**Finding the pressure that gives CaMgCuO3 (Imm2) the wanted density**

Using MACE-MPA-0 in MACE, we look for the pressure at which the density of CaMgCuO3 (Imm2) equals 4.326 g/cm³ to within 0.020 g/cm³. Keep in mind that calculations are available only at 0, 4, 8 and 12 GPa, so the answer has to be one of these settings.

The calculation at 0 GPa comes out at 4.188 g/cm³. So far the result is too low. Recall that pressure raises the density. Following that, we try 8 GPa next and obtain 4.447 g/cm³. From the last two runs, a linear estimate gives roughly 4.3 GPa. The closest available choice is 4 GPa, where we find 4.323 g/cm³. The result lies within the tolerance, and we are done.